**What biaxial strain in the (0001) plane brings the mean nearest-neighbour distance of InN (wurtzite) to a target value**

To find the biaxial strain in the (0001) plane at which the mean nearest-neighbour distance of InN (wurtzite) comes to 2.176 Å (within 0.003 Å), I ran PBEsol calculations in Quantum ESPRESSO. Keep in mind that calculations could only be done for -3, -1.5, 0, +1.5 and +3 %.

A first run at 0 % yields 2.152 Å.

Given that stretching a crystal usually moves its atoms apart and that the result is too low, +3 % is next. That run returned 2.175 Å.

That is within tolerance of the target, so the search stops here.